The objective is a mean nearest-neighbour distance of 2.486 Å for NbAl2Ni4Mo (P4/mmm), to within 0.003 Å, by adjusting the shear strain between [001] and [100]. Each run is a PBEsol calculation in Quantum ESPRESSO. Calculations are available only at the following settings: 0, +1.5, +3 and +4.5 %.

An initial run is made at 0 % and gives 2.538 Å. The first run used the setting at one end of the available range, and its result was too high. Only settings on one side therefore remain, and the next run uses +3 %. It gives 2.504 Å. Using a linear estimate from the last two runs, the target lies at about +4.6 %. The nearest available setting, +4.5 %, gives 2.485 Å. This meets the target: at +4.5 %, the value is 2.485 Å. In total, three runs were required.